r2SCAN+D3(BJ) calculations in VASP, one candidate at a time, seek a mean nearest-neighbour distance of 2.460 Å (within 0.020 Å) among 12 crystals of four elements. Already known for all candidates is the mean atomic mass:

| candidate | mean atomic mass (u) |
|---|---|
| AlB3SbN3 (Pmm2) | 27.9 |
| TaMoSeS3 (P3m1) | 75.3 |
| Zr2HfTaSe8 (P2/m) | 97.8 |
| ReWTe2S2 (P-6m2) | 114.9 |
| CaAg2H2Cl2 (P4/mmm) | 47.0 |
| ScSbTeSe2 (R3m) | 90.5 |
| NbGaSe2S2 (Pm) | 64.1 |
| VPt2Te3Se3 (P3m1) | 117.9 |
| W2TeSe2S (P3m1) | 114.2 |
| ZrHf2TiSe8 (P-3m1) | 94.0 |
| Sc2Sb2Te3Se3 (Pm) | 95.3 |
| LaCuSeO (P4/nmm) | 74.4 |

Earlier results for crystals of four elements show that a higher mean atomic mass mostly goes with a larger mean nearest-neighbour distance. This guides the choice among the candidates.

The first candidate is AlB3SbN3, with a mean nearest-neighbour distance of 1.585 Å. Too low, hence a higher mean atomic mass. Zr2HfTaSe8, at 97.8 u, gives 2.639 Å. The last two results, joined by a straight line, reach the target at a mean atomic mass of about 85.9 u. Of the remaining crystals, ScSbTeSe2 with 90.5 u is closest. It gives 2.800 Å. Contrary to the rule of thumb, the value for ScSbTeSe2 departs from the target. Other factors than mean atomic mass matter, and the search goes on. Since the value is too high, the search moves to a lower mean atomic mass: NbGaSe2S2 (64.1 u), giving 2.399 Å. By a straight line through the last two results, the target lies at a mean atomic mass of about 68.1 u. LaCuSeO (74.4 u) is nearest and yields 2.431 Å. A straight line through the last two results puts the target at a mean atomic mass of about 83.7 u. Of those left, TaMoSeS3 comes nearest (75.3 u) and gives 2.455 Å. With the result inside the tolerance of the target, this crystal is the one sought. The search took six runs.